Density of LiF (rock salt) as a function of pressure

To locate the pressure that brings the density of LiF (rock salt) to 2.79 g/cm³ (tolerance 0.01 g/cm³), we carried out a series of PBEsol calculations with VASP 6.6.1. Calculations are available only at the following settings: 0, 1.5, 3, 4.5 and 6 GPa.

We began at 0 GPa, which yields 2.69 g/cm³. Because pressure raises the density, a value that is too low indicates on which side the target lies. The next run was therefore made at 3 GPa and yielded 2.79 g/cm³. With the target of 2.79 g/cm³ reproduced within the tolerance, the search is complete.